## Strain along [001] under uniaxial stress required for a given mean nearest-neighbour distance in BaSn2PbO6 (P4/mmm)

Calculations (SevenNet-0, SevenNet 0.13.0) are used to find at which strain along [001] under uniaxial stress the mean nearest-neighbour distance of BaSn2PbO6 (P4/mmm) equals 2.241 Å, to within 0.001 Å. The available settings are limited to -0.5, 0, +0.5 and +1 %.

Starting at 0 %, a value of 2.245 Å is found.

Because stretching a crystal usually moves its atoms apart, and the value obtained so far is too high, the search was moved to -0.5 %. This run gave 2.242 Å. This is within the tolerance, and the search ends.